Using PBEsol in PySCF 2.15.1, we look for the biaxial strain in the (001) plane that brings the band gap of ZrHfO4 (P-4m2) to 3.950 eV, within 0.040 eV. Structures were not relaxed in these runs but taken from a prior relaxation with PBE. Only the settings 0, +1.2, +2.4 and +3.6 % are available for runs.

Starting at 0 %, the result is 4.181 eV. The first run used the setting at one end of the range, and its value came out too high. That leaves only the settings on one side, so +2.4 % is tried next. It gives 3.708 eV. On a straight line through the two most recent points, the target would be met at about +1.2 %. The closest available setting, +1.2 %, gives 3.944 eV. This meets the target of 3.950 eV within the tolerance, so no further runs are needed.